**Finding the biaxial strain in the (001) plane that gives Sc2ZnO4 (spinel) its target volume per atom**

Task for Sc2ZnO4 (spinel): tune the biaxial strain in the (001) plane until the volume per atom hits 11.85 Å³, within 0.02 Å³. All runs use PBEsol in the unnamed plane-wave code. The setup allows runs at -2, -1, 0, +1 and +2 % and at no other settings.

The run at +2 % gives 11.96 Å³. So far the value is too high, and stretching a crystal usually gives it more volume. This points to +1 % as the next setting. It gives 11.85 Å³. This meets the target of 11.85 Å³, so no further runs are needed.